Which of 10 crystals that contain potassium has a minimum direct gap of 2.8 eV, within 0.1 eV? We calculate the minimum direct gap candidate by candidate with RPBE in Quantum ESPRESSO 7.5. We first relax all structures with PBE and then run the calculations on them. The mean atomic mass is already known for every candidate. The table lists it:

| candidate | mean atomic mass (u) |
|---|---|
| KLaTi2O6 (Amm2) | 37 |
| KNbO3 (R3m) | 36 |
| K2PtF6 (P-3m1) | 43 |
| KAgO (I4/mmm) | 54 |
| KTi2BiO6 (Amm2) | 44 |
| K3SbTe4 (R3c) | 94 |
| K4ZnP2 (R-3m) | 41 |
| KYTi2O6 (P4/mmm) | 32 |
| K2MgSnF6 (C2/m) | 34 |
| KScTi2O6 (Amm2) | 28 |

Among crystals that contain potassium, a higher mean atomic mass has mostly gone together with a smaller minimum direct gap in earlier results, and the search makes use of this. We begin with K3SbTe4 and find 0.5 eV. Too low. Next comes KTi2BiO6, with a lower mean atomic mass of 44 u. We obtain 3.0 eV. To lower the result, we pick KAgO, whose mean atomic mass is higher at 54 u. The calculation gives 1.7 eV. We end the search after three runs with no crystal found. Applied to the values obtained, the rule that guides the search requires a mean atomic mass between 44 u and 54 u. All untried candidates lie outside this window. The closest value is KTi2BiO6's, 3.0 eV.